### Search among crystals of space group P6/mmm for a given maximum zone-centre phonon frequency without LO shift

Which of 10 crystals of space group P6/mmm has a maximum zone-centre phonon frequency without LO shift within 50.00 cm⁻¹ of 761.01 cm⁻¹? Candidates are calculated one by one with PBE in VASP 6.6.1. Earlier calculations give the mean nearest-neighbour distance for every candidate, as shown in the following table.

| candidate | mean nearest-neighbour distance (Å) |
|---|---|
| ScH2Cl | 2.1636 |
| Ni6MoSi6 | 2.3761 |
| SrAu2 | 2.9805 |
| PrHg2 | 3.1042 |
| MgB2 | 2.0167 |
| WO3 | 1.9187 |
| Cd2Bi | 3.0930 |
| YC2 | 2.0937 |
| Hg | 3.2658 |
| CdC6 | 1.8289 |

The candidates are crystals of space group P6/mmm. For such crystals of space group P6/mmm, earlier results link a larger mean nearest-neighbour distance with a lower maximum zone-centre phonon frequency without LO shift in most cases. The choice relies on this link.

1. The first candidate is Ni6MoSi6, with a maximum zone-centre phonon frequency without LO shift of 460.05 cm⁻¹.
2. Below target. Next is MgB2, chosen for its smaller mean nearest-neighbour distance (2.0167 Å), with the result 688.77 cm⁻¹.
3. On a linear estimate, the target corresponds to a mean nearest-neighbour distance of about 1.9032 Å. Among the candidates not yet tried, WO3 is closest with 1.9187 Å. Its result is 947.32 cm⁻¹.

Result of the search: no match. To meet the target of 761.01 cm⁻¹, the wanted crystal should have a mean nearest-neighbour distance between 1.9187 Å and 2.0167 Å, judging from the computed values and the rule used to choose candidates. No untried candidate lies in this range. The best result was 688.77 cm⁻¹, for MgB2.